## Matching a prescribed ionisation energy within films with (110) faces

Calculations with PBE in VASP, carried out for one candidate at a time, are used to find which of 11 films with (110) faces has an ionisation energy of 4.8 eV within 0.1 eV.

Each candidate's band gap has been determined in earlier calculations. The values are as follows.

| candidate | crystal structure | film | band gap (eV) |
|---|---|---|---|
| HfSnS4(110) | I4_1/a | 4.4 Å | 1.27 |
| ZnBeSe2(110) | I-42d | 9.7 Å | 2.49 |
| Li2BrCl(110) | P4/mmm | 5.3 Å | 5.31 |
| LiPS3(110) | C2/m | 22.5 Å | 1.93 |
| Si2Sn(110) | Imma | 9.7 Å, H-capped | 1.18 |
| Li2Se(110) | antifluorite | 17.0 Å | 3.14 |
| LiGaTe2(110) | I-42d | 6.8 Å | 1.79 |
| MgSiN2(110) | I-42d | 6.5 Å | 2.29 |
| Pb2SeS(110) | P4mm | 15.3 Å | 0.80 |
| Sn4PbTe5(110) | I4/mmm | 12.9 Å | 0.61 |
| TiPtSi(110) | half-Heusler | 10.4 Å | 0.15 |

In earlier work on films with (110) faces, crystals with a larger band gap were mostly found to have a higher ionisation energy. The search uses this tendency to select candidates.

1. Pb2SeS(110) is taken first and gives 4.5 eV.
2. The value lies below the target. The search therefore moves to Si2Sn(110), with a larger band gap of 1.18 eV, and obtains 4.8 eV.

This crystal thus meets the target of 4.8 eV within the tolerance and ends the search after two runs.